Among 11 crystals that contain carbon, we look for a minimum direct gap of 1.980 eV, to within 0.100 eV, running PBE+D3 in CP2K 2026.2 for one candidate after another. The table below lists the mean atomic mass of each candidate, which is already known.

```json
[
  {"candidate": "Si3SnC4 (P-43m)", "mean atomic mass (u)": 31.4},
  {"candidate": "CuCSN (R3m)", "mean atomic mass (u)": 30.4},
  {"candidate": "MgB2C2 (P-3m1)", "mean atomic mass (u)": 14.0},
  {"candidate": "Al4C3 (R-3m)", "mean atomic mass (u)": 20.6},
  {"candidate": "MgCO3 (R-3c)", "mean atomic mass (u)": 16.9},
  {"candidate": "GePbC2 (P-4m2)", "mean atomic mass (u)": 76.0},
  {"candidate": "Sn2PbC3 (P3m1)", "mean atomic mass (u)": 80.1},
  {"candidate": "SiPbC2 (P6_3mc)", "mean atomic mass (u)": 64.8},
  {"candidate": "SrCO3 (Pnma)", "mean atomic mass (u)": 29.5},
  {"candidate": "SiC (zinc blende)", "mean atomic mass (u)": 20.0},
  {"candidate": "GeSiC2 (R3m)", "mean atomic mass (u)": 31.2}
]
```

For crystals that contain carbon, a higher mean atomic mass has mostly gone with a smaller minimum direct gap in earlier results. The choice is guided by that. First up: SiPbC2, with a minimum direct gap of 1.377 eV. Since the result falls short of the target, Si3SnC4 follows, with a lower mean atomic mass of 31.4 u, and yields 1.920 eV. This crystal is the one sought, matching 1.980 eV. The search ends after two runs.